**Finding the biaxial strain in the (11-20) plane that gives SiGe (wurtzite) its desired density**

The aim here is to find the biaxial strain in the (11-20) plane at which SiGe (wurtzite) attains a density of 4.02 g/cm³, to within 0.01 g/cm³. The answer comes from calculations with PBEsol, run in VASP. Calculations are available only at the following settings: -2.4, -1.2, 0, +1.2 and +2.4 %.

An initial run is made at 0 %, and it gives 3.94 g/cm³. It is well established that stretching a crystal usually lowers its density. As the current result was too low, the setting −1.2 % was the sensible next choice, and it returned 4.02 g/cm³. With this result inside the tolerance, the search is complete after two runs.